## Search among crystals that contain nitrogen for a given band gap

Among 10 crystals that contain nitrogen, we search for one with a band gap of 3.8 eV, within 0.2 eV. Candidates are calculated one at a time with r2SCAN in VASP. All structures had been relaxed with PBE before these calculations.

The candidates, with their known mean atomic mass:

```
candidate          mean atomic mass (u)
Si5GeN8 (I-4)                      23.2
ZrHfTa2Nb2N6 (Cm)                  75.1
Ti4MoN5 (R-3m)                     35.7
AlB2N3 (I-4m2)                     15.1
TiCrN2 (P3m1)                      32.0
AlGaIn2N4 (P3m1)                   47.8
Si3Pb3N8 (P-6)                     58.4
ZrNb7N8 (C2/m)                     53.4
ScIn2N3 (Cmc2_1)                   52.8
Zr3Si3N8 (P-6)                     33.6
```

Among crystals that contain nitrogen, a higher mean atomic mass has mostly gone with a smaller band gap in earlier results. The search uses this as a guide.

We start with AlGaIn2N4, which gives 0.7 eV. The result is too low. Next is AlB2N3, whose mean atomic mass is lower (15.1 u), giving 3.8 eV. This crystal satisfies the target within tolerance and is the one sought.